The search covers 12 crystals of 5 elements for a maximum zone-centre phonon frequency without LO shift of 725.7 cm⁻¹, within 9.0 cm⁻¹. Each candidate is run separately with SevenNet-0 in SevenNet.

The table gives the known mean atomic mass for every candidate.

```
candidate       structure  mean atomic mass (u)
SrZrRuPbO6           Pmmm                  58.3
CdAg2GeSe2S2         Fmm2                  77.9
Ta2Nb2RuMoN6          P-6                  69.1
BaSrSnPbO6           Pmm2                  64.7
Ba2Ca2Zn3HgO8      P4/mmm                  55.0
SrLaCuTeO6          F-43m                  51.4
ZrHfTiGeO8            I-4                  43.2
NaGaInCuO4           P3m1                  41.9
LuScAlInO6             R3                  45.8
NaLaTiNbO6          F-43m                  39.9
Ba3SrZr2Hf2O12       I4mm                  61.6
Al2GaBSb3N           Amm2                  64.2
```

Earlier results for crystals of 5 elements show that a higher mean atomic mass mostly goes with a lower maximum zone-centre phonon frequency without LO shift, which guides the choice.

The first candidate, NaLaTiNbO6, gives 754.9 cm⁻¹. The result is too high. Next comes ZrHfTiGeO8, whose mean atomic mass is higher (43.2 u). It gives 726.9 cm⁻¹. The result meets the target of 725.7 cm⁻¹, which ends the search with this crystal.